We search for the pressure that brings the band gap of Na3ScI6 (Fm-3m) to 2.02 eV within 0.01 eV, using PBE in VASP. Runs are available at 0, 1.5, 3, 4.5 and 6 GPa and at no other setting.

A first calculation at 0 GPa gives 2.16 eV.

With the first run at an end setting already too high, the search continues in the one direction left open. It tries 3 GPa and obtains 2.10 eV.

From the last two runs, a linear estimate puts the target at about 7.0 GPa. The run at 6 GPa, the nearest available setting, returns 2.02 eV.

That meets the target of 2.02 eV within the tolerance, and the search stops after three runs.